At which pressure does In2NiAg (P3m1) have a change in volume per atom of -13.033 %, within 0.400 %? This is determined with PET-OMAD-S calculations in UPET. The available settings are limited to 4, 8, 12 and 16 GPa. No other values can be run.

A first calculation at 8 GPa yields -8.024 %. The result exceeds the target. A second run at 12 GPa, to find the direction, gives -10.839 %. From a straight line through the last two points, the target lies near 15.1 GPa. At 16 GPa, the nearest setting, the result is -13.196 %. The target is met within the tolerance, which ends the search.